This entry looks for the biaxial strain in the (0001) plane at which Ni4CuAgSn2 (R-3m) has a strain normal to the plane of 0.6 %, within 0.1 %. The runs use PET-OMat-S in UPET. No setting other than -1.6, -0.8, +0.8 and +1.6 % is open for a run.

First run: -0.6 % at +0.8 %. A value that is too low calls for a change of setting. It is known that a crystal that is stretched in a plane usually gets thinner across it. This points to -0.8 %. With -0.8 %, the value is 0.7 %. The result meets the target within the tolerance. No further runs are needed. Interpolation between the runs puts an exact value of 0.6 % at about -0.677 %.